Searching among films that contain titanium for a given density of states near the Fermi level

The task is to find, among 12 films that contain titanium, a crystal whose density of states near the Fermi level is 1.2 states/eV per atom to within 0.1 states/eV per atom. Each candidate is calculated in turn with LDA, using VASP 6.6.1. From earlier calculations we know the mean nearest-neighbour distance of each candidate, and these values are collected in the table that follows.

| candidate | crystal structure | film | mean nearest-neighbour distance (Å) |
|---|---|---|---|
| Ti2Ag(001) | – | 12 Å, Ti at the surface | 2.7885 |
| TiO(010) | C2/m | 4.1 Å | 2.0015 |
| HfTiC2(11-20) | R-3m | 4.7 Å | 2.1379 |
| Ti2AlSi3(010) | – | 8 Å, Al at the surface | 2.4869 |
| TiN(001) | rock salt | 16.8 Å | 2.0570 |
| TiS(11-20) | WC type | 8.0 Å | 2.3879 |
| TiMoN2(10-10) | P-3m1 | 7.3 Å | 2.0573 |
| HfTiSi2(010) | P2_1/m | 5.5 Å | 2.4622 |
| TiTaW2(010) | Cmm2 | 4.5 Å | 2.6037 |
| Ti3Pb(0001) | P6_3/mmc | 7.0 Å | 2.8165 |
| Ti2TaSi6(100) | – | 7 Å, Ta at the surface | 2.4521 |
| Hf3TiC4(11-20) | R-3m | 4.8 Å | 2.1795 |

Earlier results for films that contain titanium show that those with a larger mean nearest-neighbour distance mostly have a higher density of states near the Fermi level, and we use this to guide the choice of candidates. The calculation for TiO(010), our first candidate, yields 0.5 states/eV per atom. Too low. A crystal with a larger mean nearest-neighbour distance should bring us closer, so we try TiS(11-20) with 2.3879 Å, which gives 1.0 states/eV per atom. A straight line through the last two results puts the target at a mean nearest-neighbour distance of about 2.5425 Å. Of the candidates left, Ti2AlSi3(010) is closest, at 2.4869 Å. It gives 0.7 states/eV per atom. Contrary to the rule of thumb, Ti2AlSi3(010) takes us further from the target. Clearly the mean nearest-neighbour distance does not decide everything, and the search goes on. Because the value is below the target, we look for a larger mean nearest-neighbour distance and take Ti2Ag(001) (2.7885 Å). Its result is 1.6 states/eV per atom. From the last two results, a linear estimate gives a mean nearest-neighbour distance of roughly 2.6545 Å. Among the candidates left, TiTaW2(010) is nearest with 2.6037 Å. The result is 1.2 states/eV per atom. The search among the crystals is complete, since this one meets the target of 1.2 states/eV per atom.